Which of the crystals that contain boron has the required effective hole mass

Which of 10 crystals that contain boron has an effective hole mass of 2.301 mₑ, within 0.080 mₑ? We calculated the effective hole mass for one candidate at a time with PBEsol in VASP 6.6.1. The table gives the band gap of each candidate, taken from earlier calculations.

```json
[
  {"candidate": "ScGaB2N4 (Cm)", "band gap (eV)": 2.0},
  {"candidate": "GaBN2 (P-4m2)", "band gap (eV)": 3.0},
  {"candidate": "KMgBO3 (P6_3/mmc)", "band gap (eV)": 4.1},
  {"candidate": "CuBSe2 (I-42d)", "band gap (eV)": 1.4},
  {"candidate": "Al2BP3 (I-4m2)", "band gap (eV)": 0.7},
  {"candidate": "MnCdB4H16 (Cmm2)", "band gap (eV)": 2.0},
  {"candidate": "CsBe2BO3F2 (R32)", "band gap (eV)": 6.1},
  {"candidate": "AlGaIn5BP8 (Pm)", "band gap (eV)": 0.5},
  {"candidate": "KCd2BO3F2 (R32)", "band gap (eV)": 2.2},
  {"candidate": "YBO3 (cubic perovskite)", "band gap (eV)": 3.0}
]
```

Going by earlier results for crystals that contain boron, candidates with a larger band gap should mostly have a larger effective hole mass, so the choice is made on that basis. The search starts with Al2BP3, giving 0.331 mₑ. The value is too low, so the next candidate, KMgBO3, has a larger band gap (4.1 eV). It yields 1.249 mₑ. Too low. A larger band gap should help, so CsBe2BO3F2 (6.1 eV) comes next, giving 2.481 mₑ. The closest result was 2.481 mₑ, obtained for CsBe2BO3F2. That is not close enough, as the results and the guiding rule indicate a band gap between 4.1 eV and 6.1 eV, and no candidate left untried lies in that range. The search therefore closes without a result.